### Mean nearest-neighbour distance of Ti3Sb (Pm-3n) as a function of biaxial strain in the (001) plane

At which biaxial strain in the (001) plane does Ti3Sb (Pm-3n) reach a mean nearest-neighbour distance of 2.63 Å, within 0.01 Å? This is determined by calculations with PBEsol in GPAW. Calculations are available only at -2.4, -1.6, -0.8 and 0 %.

The first run, at 0 %, gives 2.65 Å.

The current value is too high. Since stretching a crystal usually moves its atoms apart, the next setting is -0.8 %, which gives 2.63 Å. This is within the tolerance, and the search ends.